Calculations with r2SCAN, performed with the unnamed code, are used to establish at which share of Gd replaced by Y the transverse speed of sound of GdScO3 (Pnma) comes to 3.92 km/s within 0.03 km/s. The settings open to calculation are restricted to 0, 25, 50, 75 and 100 %.

The first run, at 75 %, gives 4.08 km/s.

The value obtained is too high. To establish which way to go, a further run is carried out at 50 %, which yields 3.92 km/s. Since this falls within the tolerance, the search is complete, two runs having been made.